## Candidates among crystals of space group R3m for a wanted elastic constant C44

The target was an elastic constant C44 of 5.0 GPa, within 1.0 GPa. The candidates were 15 crystals of space group R3m. I calculated one at a time, with PET-OMAD-S in UPET.

Below is what earlier calculations give for the volume per atom of each candidate.

| candidate | volume per atom (Å³) |
|---|---|
| CdSnBiSb | 35.62 |
| InCdPS | 25.13 |
| AlGa3P4 | 20.20 |
| HfGeSnC | 19.18 |
| SrCaNCl | 20.31 |
| Li4Al2CdPd | 15.06 |
| In5As4P | 27.67 |
| AlGa2In2As5 | 24.97 |
| Si2Ge2Sn | 23.52 |
| Al4GaAs2P3 | 21.36 |
| Cd4Te2SeS | 30.15 |
| Li4In2CdPd | 17.01 |
| Si5Ge3Sn2 | 23.21 |
| Zr2Hf2Ti3N7 | 10.61 |
| Li4Ga2CdPd | 14.79 |

I chose by volume per atom. In earlier results for crystals of space group R3m, crystals with a larger volume per atom mostly have a lower elastic constant C44.

The first run was for Si2Ge2Sn. It gave an elastic constant C44 of 27.9 GPa. The value was too high, so the next candidate needed a larger volume per atom. In5As4P has 27.67 Å³. Its result was 22.3 GPa. Too high. Next was Cd4Te2SeS, with a larger volume per atom of 30.15 Å³. The result was 12.7 GPa. That is too high, so I picked a crystal with a larger volume per atom: CdSnBiSb, at 35.62 Å³. It gave 5.6 GPa. This one fits, so I stopped here.